I want to know at which biaxial strain in its plane the ionisation energy of Sn3Se2S4 (single layer) reaches 6.764 eV, within 0.010 eV. I answer this with r2SCAN calculations in GPAW 26.7.0. The available runs cover 0, +0.75, +1.5 and +3 % and nothing in between.

The first run, at 0 %, gives 6.528 eV. My first run used a setting at one end of the available range, and the value came out too low. That left only the settings on one side. I ran +0.75 % next, and it gave 6.593 eV. Drawing a straight line through the last two results puts the target at about +2.72 %. At +3 %, the nearest setting I can use, the result is 6.764 eV. This result meets the target within the tolerance, and three runs were enough.